## A crystal with a set Young's modulus, sought among crystals of space group P-6m2 that contain iron

A search is made among 10 crystals of space group P-6m2 that contain iron for a Young's modulus of 211 GPa, within 6 GPa. One candidate at a time is calculated, with MACE-MPA-0 in MACE 0.3.16. Earlier calculations give the following values of formation energy for the candidates.

```
candidate,formation energy (eV/atom)
Mn3Fe3Sn2,0.0830
Fe2CoPt,0.0112
MnFe2Co,0.0615
Cr3Fe3Bi2,0.4330
Cr3Fe3Sn2,0.2010
VMnFe4,0.0034
CaMg9FeCo,0.1122
TaMnFe4,-0.0875
Y2Fe2Ni6CuPt,-0.2980
ZrFe6Si5Ge,-0.4430
```

The choice was guided by earlier results for crystals of space group P-6m2 that contain iron: where the formation energy is higher, the Young's modulus is mostly lower.

The search starts with MnFe2Co, for which a Young's modulus of 175 GPa is obtained. The value lies below the target. A lower formation energy is therefore sought, and TaMnFe4, at -0.0875 eV/atom, gives 210 GPa. This crystal is the one sought, and the search ends.